At what pressure does the volume per atom of YOF (R-3m) reach 12.02 Å³, within 0.04 Å³? We answer this with PBEsol calculations in GPAW. Keep the available settings in mind. They are 0, 2.5, 5 and 10 GPa, and nothing in between.

The first run, at 0 GPa, gives 12.75 Å³. With the value too high, we look to what we know: pressure lowers the volume per atom. This points to 2.5 GPa, which gives 12.55 Å³. A straight line through the last two points meets the target at roughly 9.1 GPa. So we try 10 GPa next. The result is 12.02 Å³. The search ends here, after three runs, since this result meets the target within the tolerance.

Below is a list of every run just described, kept in the order they were carried out.

| pressure (GPa) | volume per atom (Å³) |
|---|---|
| 0 | 12.75 |
| 2.5 | 12.55 |
| 10 | 12.02 |